The target is a lattice parameter c of 10.85 Å ± 0.01 Å for Sb (R-3m). The pressure is varied and each setting is evaluated with PBEsol in VASP. Calculations are available only at the following settings: 0, 0.5, 1, 1.5 and 2 GPa.

Starting at 0 GPa, the calculation returns 11.04 Å. The result so far is too high. Given that pressure usually shortens the lattice parameters, 1 GPa is chosen next and yields 10.90 Å. A straight line through the last two runs reaches the target at about 1.36 GPa. The nearest available setting, 1.5 GPa, gives 10.85 Å. The target of 10.85 Å is thus reached within tolerance after three runs.